Selecting from films that contain ruthenium by surface energy

The question is which of 11 films that contain ruthenium has a surface energy of 1.052 J/m². A tolerance of 0.050 J/m² is allowed. Each candidate is calculated one at a time with PBE in the unnamed plane-wave code. The table gives the mean nearest-neighbour distance for each candidate. These values come from earlier calculations.

| candidate | crystal structure | film | mean nearest-neighbour distance (Å) |
|---|---|---|---|
| Ti3Ta3Cu2Ru4(10-10) | P-3m1 | 3.8 Å | 2.47 |
| LiLa2RuO6(010) | P2_1/c | 5.8 Å | 1.99 |
| CuAuPtRu(110) | Pmm2 | 9.0 Å | 2.59 |
| RuS2(001) | Pnnm | 3.6 Å | 2.21 |
| Zr3RuW2Si3(010) | Amm2 | 12.2 Å | 2.60 |
| SrRuO3(001) | Pnma | 11.2 Å | 2.06 |
| CoNiRuGe6(11-20) | P3m1 | 8.1 Å | 2.42 |
| RuWO4(100) | Cmmm | 13.6 Å | 1.92 |
| TiNbRu2(110) | P4/mmm | 4.3 Å | 2.57 |
| Al5NiPt2Ru2(110) | P4mm | 8.7 Å | 2.53 |
| Ru2SbP(010) | Pmn2_1 | 19.4 Å | 2.44 |

We limit the rule to films that contain ruthenium. For these, earlier results show that a larger mean nearest-neighbour distance mostly means a higher surface energy. The next candidate is chosen accordingly.

The first candidate is TiNbRu2(110). Its surface energy comes out as 2.139 J/m². The result lies above the target. So we move to a smaller mean nearest-neighbour distance. SrRuO3(001), with 2.06 Å, gives 1.043 J/m². The result meets 1.052 J/m². So this crystal is the answer.